Tuning Y2Sc2InN5 (R3m) to a chosen effective hole mass by varying the strain along [0001] under uniaxial stress

For Y2Sc2InN5 (R3m), we look for the strain along [0001] under uniaxial stress at which the effective hole mass comes to 0.585 mₑ within 0.006 mₑ. All runs use RPBE and are done in SIESTA. All calculations start from structures relaxed earlier with PBEsol. Runs can be done at -2.25, -1.5, -0.75 and 0 %, but not at any setting in between or beyond.

A first calculation at 0 % yields 0.433 mₑ.

The value from the first run, taken at one end of the settings, is too low. Settings on one side are all that is left to try. Next comes -0.75 %, giving 0.585 mₑ.

This result is close enough, so no further runs are needed.